Candidates with a given band gap from crystals of two elements

Using vdW-DF-C09 in SIESTA, the band gap is calculated candidate by candidate until one of the 9 crystals of two elements comes within 0.060 eV of 0.394 eV. These calculations start from structures that had already been relaxed with r2SCAN+rVV10.

Already available for all candidates is the mean atomic mass, given in this table.

```
candidate      mean atomic mass (u)
PbS (Cmcm)                    119.6
MoO3 (P2_1/m)                  36.0
CrCl3 (R-3)                    39.6
MoO3 (Pnma)                    36.0
PbSe (Cmcm)                   143.1
SiTe (Cmc2_1)                  77.8
SnTe (Cmc2_1)                 123.2
PbTe (Cmcm)                   167.4
GeTe (Cmcm)                   100.1
```

The choice of candidates follows a pattern seen in earlier results for crystals of two elements: a higher mean atomic mass mostly comes with a smaller band gap.

The first candidate is GeTe, and its band gap comes out as 0.000 eV. Too low. The search turns to SiTe, whose mean atomic mass of 77.8 u is lower, and finds 0.392 eV. Here the search is complete. This is the crystal that matches 0.394 eV.